A search by band gap among crystals of three elements

Calculations with PBEsol in GPAW, one candidate at a time, should find which of 13 crystals of three elements has a band gap of 5.080 eV within 0.200 eV. Earlier calculations provide the following values of the volume per atom for the candidates.

```
candidate                  volume per atom (Å³)
InCo2As (P2_1)                             13.9
GaBSb2 (P3m1)                              22.8
ZrSiO4 (F-43m)                             23.4
Ge4Te3Se (C2/m)                            24.5
MgCdSe2 (I-42d)                            27.0
VPt4Ge (P-6m2)                             14.8
Al3Cu2Ag (P4/mmm)                          14.1
ScBiO3 (cubic perovskite)                  13.0
CsSrI3 (Cm)                                51.7
K2TeO3 (P-3)                               19.8
Rb2K3Cl5 (C2/m)                            27.3
NiSnS2 (P-3m1)                             17.2
AlGa5P6 (Cm)                               20.6
```

To choose among the candidates, the search uses what earlier results show for crystals of three elements, namely that a larger volume per atom mostly comes with a larger band gap. For ScBiO3, the first candidate, the calculated band gap is 0.780 eV. A larger volume per atom should raise the value, so we try Rb2K3Cl5 (27.3 Å³) and find 4.968 eV. The crystal thus fulfils the condition, and the search ends after two runs.